At what strain along [0001] under uniaxial stress does the effective hole mass of Si7GeC8 (P3m1) come to 0.609 mₑ within 0.004 mₑ? I determined this with PBE calculations in VASP. The available runs cover -1.5, -0.75, 0, +0.75 and +1.5 % and nothing in between.

The first run, at 0 %, gives 0.624 mₑ.

That is too high, and one run does not tell me which way to go, so I try +0.75 % next. It gives 0.608 mₑ.

This lies close enough to the target of 0.609 mₑ, and I stopped after two runs.